This section asks one question. What biaxial strain in the (001) plane gives Si4Sn (I-4m2) a mean nearest-neighbour distance of 2.4591 Å, within 0.0020 Å? Runs with GFN1-xTB in tblite settle it. The available settings are -2, -1, 0, +1 and +2 %. No others can be used.

First, a run at 0 %. It gives 2.4459 Å. The value so far is too low. It is known that stretching a crystal usually moves its atoms apart. The next run therefore used +1 % and gave 2.4541 Å. By a linear estimate from the last two runs, the target lies near +1.6 %. The closest setting is +2 %. Its result is 2.4624 Å. The search stops here with no match. The results for +1 % and +2 % enclose the target of 2.4591 Å, but neither is close enough. Of the two, +2 % is closer, with 2.4624 Å. A linear estimate puts the target at about +1.6 %.